At which pressure does the band gap of RbPbI2Br (Pmmm) come to 1.85 eV, within 0.06 eV? This is answered with calculations in VASP, using revTPSS. Calculations are available only at 0, 1.5, 3 and 6 GPa.

A first calculation at 0 GPa yields 2.34 eV.

With the starting setting at the edge of what is available and its result above the target, the search can only proceed in one direction. It moves to 3 GPa, where the calculation returns 1.83 eV.

The result falls inside the tolerance. The search is complete.